Calculations with r2SCAN+rVV10 in VASP, made for one candidate at a time, are used to identify which of 11 crystals that contain oxygen has a band gap of 4.92 eV, within 0.10 eV.

Values of the formation energy, taken from earlier calculations, are shown for every candidate in the table.

```
candidate	structure	formation energy (eV/atom)
ScAlO3	cubic perovskite	-3.285
Cd2CuSn3O6	P4mm	-1.059
HfTiPb2O6	P4/mmm	-2.762
SnPb2O4	P1	-1.405
HfO2	CdI2 type	-3.672
HfTeO	P3m1	-2.084
Li2VSbO6	R-3	-2.184
HfNb2GeO8	Pmm2	-2.721
ScFeO3	P4mm	-2.528
Ba2ZnWO6	Fm-3m	-2.787
Cr2SeI2O	Pmm2	-0.967
```

For crystals that contain oxygen, earlier results indicate that the band gap is mostly smaller where the formation energy is higher. This trend guides the choice.

1. The first candidate is HfNb2GeO8, with a calculated band gap of 0.00 eV.
2. Since the result falls short of the target, the next candidate is HfO2, with a lower formation energy of -3.672 eV/atom. Its result is 4.97 eV.

With this value inside the tolerance, the search is complete after two runs.